I want to find the share of Br replaced by I at which MgBr2 (CdI2 type) has a mean nearest-neighbour distance of 2.735 Å, to within 0.010 Å. The runs use PBE+D3(BJ) in VASP 6.6.1. The calculations can be set up at 0, 37.5, 62.5, 87.5 and 100 %, and at no other settings.

The first run, at 100 %, gives 2.910 Å. The value from the first run, taken at an end of the range, was too high. The settings left to try all lie on the same side of it. Of these, 62.5 % is next, with a result of 2.780 Å. Linearly, the last two runs point to about 50 %. The run at 37.5 %, as close as the settings allow, gives 2.734 Å. This meets the target of 2.735 Å within the tolerance, which ends the search.